Among 10 crystals that contain bismuth, we want one whose band gap comes to 3.69 eV, within 0.20 eV. Calculations run one candidate at a time with DD-RSH-CAM in VASP. Before these calculations, all structures were relaxed with r2SCAN. Below is the mean atomic mass for all candidates, known before the search starts.

```
candidate      structure  mean atomic mass (u)
AlBiO3               R3c                 56.79
Ba2Na4SrCaBi4       C2/m                110.85
LiBiTe2             R-3m                117.78
Ba2SrCaLi4Bi4       C2/m                105.50
Cd2BiSbO6             R3                 65.16
BiO2                C2/c                 80.33
CdBiO3                R3                 73.88
LaAl2BiO6         P4/mmm                 49.78
CsBiTe2             R-3m                149.27
Li2TaBiO6             R3                 49.98
```

Earlier results for crystals that contain bismuth show that those with a higher mean atomic mass mostly have a smaller band gap, which helps choose where to look next.

To start, we calculate LiBiTe2 and get 1.48 eV. Below the target. CdBiO3 has a lower mean atomic mass, 73.88 u, and gives 2.31 eV. That is too low, so a crystal with a lower mean atomic mass is next: LaAl2BiO6, whose mean atomic mass is 49.78 u. It gives 4.94 eV. The linear estimate from the last two results is a mean atomic mass of about 61.23 u. We take Cd2BiSbO6, at 65.16 u the nearest one left, and get 3.64 eV. This crystal meets the requirement, which finishes the search after four runs.